It was to be found at which biaxial strain in the (100) plane the mean nearest-neighbour distance of W3Mo (P2/m) comes to 2.74 Å, within 0.01 Å. For this, calculations were run with EAM in LAMMPS. Runs can only be carried out at the following settings: -2.4, -1.6, -0.8 and 0 %.

At −1.6 %, the first run gave 2.70 Å. So far the value is too low. The next setting, 0 %, was picked on the side indicated by the fact that stretching a crystal usually moves its atoms apart, and it gave 2.74 Å. The tolerance is met by this value, so the search was concluded.